Solving for the share of Mg replaced by Ca at which MgC2 (P4_2/mnm) reaches a target volume per atom

The share of Mg replaced by Ca is varied for MgC2 (P4_2/mnm). The aim is a volume per atom of 14.4 Å³, with a tolerance of 0.2 Å³. The unnamed code computes each run with r2SCAN. The search is limited to the settings 0, 25, 50, 75 and 100 %.

A run at 25 % comes first. It returns 13.9 Å³. The value is too low. With one run, the direction is unclear. We add a run at 75 %, with result 16.1 Å³. Between 25 % and 75 %, the value passes the target. So we run at 50 %. This gives 15.1 Å³. The search ends without a match. Neighbouring settings 25 % and 50 % bracket the target 14.4 Å³. Both results lie outside the tolerance. Setting 25 % comes closest, with 13.9 Å³. Interpolating between the two gives about 35 %.